The aim is to find which of 12 crystals of space group Cm that contain arsenic has a volume per atom of 24.4 Å³, to within 0.5 Å³. The volume per atom is calculated with PBE in VASP, one candidate at a time.

For every candidate, the mean atomic mass is known in advance:

```
candidate       mean atomic mass (u)
Al3GaB2AsP5                     33.5
Ga2InAs3                        79.8
AlGa2In2Sb3As2                  91.1
In6AsN5                         69.5
Al3Ga5As8                       64.3
Ga5InAs6                        76.1
Al12Sb2AsP9                     38.4
Al2GaIn3AsP5                    58.2
Al8As5P3                        42.7
AlIn2SbAs2                      88.0
Nb3As3I2Br                      93.0
Al5InSb5As                      77.8
```

The choice is guided by earlier results for crystals of space group Cm that contain arsenic: within that group, those with a higher mean atomic mass mostly show a larger volume per atom.

Beginning with Al3GaB2AsP5, the result is 17.9 Å³. This is too low, so the next candidate has a higher mean atomic mass: Al3Ga5As8, with 64.3 u. It gives 23.7 Å³. The last two results, taken on a straight line, point to a mean atomic mass of about 68.0 u. Of those still untried, In6AsN5 (69.5 u) lies closest, and it gives 17.9 Å³. The value for In6AsN5 departs from the target, contrary to expectation from its mean atomic mass. Other factors play a part, and the search proceeds. Since the result falls short of the target, Nb3As3I2Br is chosen next for its higher mean atomic mass of 93.0 u. Its value is 25.6 Å³. A linear estimate based on the last two results puts the required mean atomic mass at about 89.3 u. The nearest candidate left is AlIn2SbAs2, with 88.0 u, and the calculation gives 29.5 Å³. This goes against the rule of thumb: AlIn2SbAs2 lies further from the target, showing that mean atomic mass is not the whole story. The search goes on. Since the result exceeds the target, Ga5InAs6 is chosen next for its lower mean atomic mass of 76.1 u. Its value is 24.7 Å³. Being within the tolerance, this crystal satisfies the search, and no further candidates are examined.